Finding the share of Ni replaced by Co that gives Ni3PtGe4 (Pm) a target lattice parameter b

The aim is to find the share of Ni replaced by Co at which Ni3PtGe4 (Pm) has a lattice parameter b of 3.58 Å (tolerance 0.01 Å). Calculations were run with PET-OMat-S in UPET 0.3.1. The available settings are limited to 0, 33.3, 66.7 and 100 %.

The search begins at 33.3 %, which yields 3.56 Å. Being too low, the first result leaves the direction open. A second run at 0 % returns 3.58 Å. This meets the target within the tolerance, and the search finished after two runs.